Crystals that contain boron: screening by mean nearest-neighbour distance

Which of 10 crystals that contain boron has a mean nearest-neighbour distance of 1.485 Å, within 0.020 Å? The mean nearest-neighbour distance is calculated with PET-OMat-S in UPET 0.3.1, one candidate at a time.

The candidates and their mean atomic masses, known in advance:

```
candidate  structure  mean atomic mass (u)
SmB3O6          C2/c                  27.9
Pt5B          I4/mmm                 164.4
In2B3Sb4P        R3m                  78.0
CoNi2B3         Cmcm                  34.8
GaInBAs3        Imm2                  70.0
BaSiBH          P3m1                  44.3
LuNi2B2C      I4/mmm                  54.3
LiAg2BN2      I4/mmm                  43.6
CrB             Cmcm                  31.4
GaIn2BBi4       P3m1                 143.3
```

Among crystals that contain boron, a higher mean atomic mass has mostly gone with a larger mean nearest-neighbour distance in earlier results. The choice of the next candidate relies on this, within crystals that contain boron only.

GaInBAs3 comes first and gives 2.366 Å. The result exceeds the target. Next is SmB3O6, whose mean atomic mass is lower at 27.9 u, and it gives 1.479 Å. This matches the target of 1.485 Å within the tolerance, so the crystal is the one looked for.